## Finding a given band gap within crystals of space group P31m

Which of 16 crystals of space group P31m has a band gap of 3.340 eV, within 0.200 eV? The band gap is calculated with HSE06 in VASP, one candidate at a time. The geometries used here were relaxed with PBE in an earlier step.

Known mean atomic masses of the candidates:

| candidate | mean atomic mass (u) |
|---|---|
| Si5GeC6 | 23.76 |
| Cd3Hg3TeSe2S3 | 110.06 |
| Hf2TiSi3C6 | 46.76 |
| Al6As5P | 47.29 |
| AlGa5As6 | 68.76 |
| Mg3SiSn2N6 | 35.21 |
| Cd3Hg3Te2SeS3 | 114.11 |
| Rb3As5O9 | 45.59 |
| Sc5AlN6 | 27.98 |
| Al2GaIn3As3P3 | 65.49 |
| B6Sb3AsP2 | 47.25 |
| Cd2BiAsSe6 | 98.25 |
| Cd6Te2SeS3 | 92.07 |
| Al5GaAs6 | 54.51 |
| Cd2BiAsTe6 | 127.43 |
| K3As5O9 | 37.41 |

For crystals of space group P31m, earlier results show mean atomic mass and band gap mostly moving in opposite directions. A higher mean atomic mass therefore points to a smaller band gap.

The search starts with Sc5AlN6, which gives 1.825 eV. Since the result lies below the target, Si5GeC6 comes next, with a lower mean atomic mass of 23.76 u. Its value is 3.268 eV. This crystal is the one sought, and the search ends.